### Searching crystals that contain sulfur for a wanted effective electron mass

Here is the question. Which of these 12 crystals that contain sulfur has an effective electron mass of 0.351 mₑ, within 0.020 mₑ? We calculate the effective electron mass one candidate at a time, with PBE+D3 in CP2K 2026.2. Before these calculations, the crystal structures had been relaxed. The method for that was PBE+D3(BJ).

Here is the band gap of each candidate. We know these from earlier calculations.

| candidate | band gap (eV) |
|---|---|
| Sb4Te3S3 (Cm) | 0.53 |
| GaInSeS (R3m) | 0.76 |
| Ga2In4Se3S3 (Cm) | 1.12 |
| SbSBr (Pnma) | 1.60 |
| Sn3Se5S (P3m1) | 0.42 |
| Bi2Sb2Te2Se3S (Pm) | 0.51 |
| Sn4Se7S (Pm) | 0.39 |
| Au2SO4 (Fddd) | 0.94 |
| Na2SO4 (Fddd) | 5.18 |
| In2SeS (R3m) | 0.46 |
| SnS2 (CdI2 type) | 1.14 |
| Sb4S4I3Br (Pm) | 1.43 |

Earlier results for crystals that contain sulfur show a trend. Those with a larger band gap mostly have a larger effective electron mass. We use this to guide the choice. The search begins with GaInSeS. Its effective electron mass is 0.120 mₑ. Below target. We go to SbSBr, with its larger band gap of 1.60 eV, and get 0.364 mₑ. This is close enough to 0.351 mₑ. So this crystal is the one we wanted.